Selecting one of the films with (100) faces by its minimum direct gap

To find which of 13 films with (100) faces has a minimum direct gap of 2.5 eV within 0.1 eV, I calculated the candidates one by one with PBEsol in VASP. The table below gives the mean nearest-neighbour distance of every candidate, taken from earlier calculations.

| candidate | crystal structure | film | mean nearest-neighbour distance (Å) |
|---|---|---|---|
| GaPO4(100) | I-4 | 4.9 Å | 1.582 |
| AlInAsP(100) | Pmn2_1 | 6.1 Å | 2.416 |
| P3N5(100) | Imm2 | 5.2 Å | 1.570 |
| MgTa2O6(100) | P4_2/mnm | 9.5 Å | 1.921 |
| Ag2GeS3(100) | Cmc2_1 | 5.8 Å | 2.286 |
| ZrGeO4(100) | Cmmm | 6.5 Å | 1.887 |
| HfSnS4(100) | P2_1 | 12.4 Å | 2.446 |
| Al4GaP5(100) | I-4 | 13.0 Å | 2.326 |
| In3As2P(100) | I-4m2 | 4.3 Å | 2.542 |
| SiO2(100) | P4_32_12 | 5.0 Å | 1.632 |
| SnPbTeSe(100) | P4/nmm | 4.4 Å | 2.876 |
| MgZn2O3(100) | C2 | 14.5 Å | 1.942 |
| Al3In2AsP4(100) | Imm2 | 6.0 Å | 2.398 |

Earlier results for films with (100) faces show that those with a larger mean nearest-neighbour distance mostly have a smaller minimum direct gap. I used this to guide the choice of the next candidate.

1. For the first candidate, HfSnS4(100), the calculation gives 0.6 eV.
2. The value is below the target. Moving to a smaller mean nearest-neighbour distance, I calculated ZrGeO4(100), whose mean nearest-neighbour distance is 1.887 Å, and found 1.7 eV.
3. Since the result falls short of the target, the next candidate has a smaller mean nearest-neighbour distance. I took SiO2(100) (1.632 Å) and obtained 5.7 eV.

I stopped the search at this point. The results and the search rule put the wanted mean nearest-neighbour distance between 1.632 Å and 1.887 Å, but no untried candidate lies in this interval. Of the crystals I computed, ZrGeO4(100) came closest, at 1.7 eV.